Which biaxial strain in the (0001) plane gives In4CdP4S (R3m) the wanted volume per atom

Runs with r2SCAN in VASP determine at which biaxial strain in the (0001) plane the volume per atom of In4CdP4S (R3m) equals 25.721 Å³, within 0.050 Å³. Our setup supports runs at -1, 0, +1 and +2 % only.

At -1 %, the first calculation yields 25.361 Å³. Because stretching a crystal usually gives it more volume, a result that is too low points to +1 % as the next setting. That run gives 26.069 Å³. The last two runs, joined by a straight line, point to roughly 0.0 %. At 0 %, the nearest available setting, the result is 25.711 Å³. The target of 25.721 Å³ is met within the tolerance, so no further run is needed.